Among 14 crystals of space group P1, one was sought with a longitudinal speed of sound of 5.27 km/s, within 0.10 km/s. The GFN1-xTB calculations, run in tblite, took one candidate at a time. The table gives the mean atomic mass of each candidate, known in advance.

```
candidate      mean atomic mass (u)
AlGa2As2P                      57.9
AlGa3In2AsP5                   58.0
B4AsPN2                        22.1
Al3Ga2InAs3P3                  54.4
Al3Ga4As7                      63.2
Al2Ga4As5P                     61.5
Al2GaAs2P                      50.8
Si3Ge5SnPb                     77.3
Al6GaBP8                       30.6
HfW3Se8                       113.5
Al3Ga2InAs4P2                  58.1
AlGa3In2As3P3                  65.3
Ga6In2SbAsP6                   64.4
Al3Ga3AsP5                     43.3
```

Earlier results for crystals of space group P1 showed that those with a higher mean atomic mass mostly had a lower longitudinal speed of sound, and this guided the choice.

The search began with Al6GaBP8, which gave 7.10 km/s.

With the result too high, the next pick was AlGa2As2P, whose mean atomic mass was higher at 57.9 u. It gave 4.28 km/s.

Joining the last two results with a straight line suggested a mean atomic mass near 48.3 u. Al2GaAs2P, at 50.8 u, was the nearest remaining choice and gave 5.31 km/s.

The match was close enough to 5.27 km/s, and the search among the crystals ended with this one.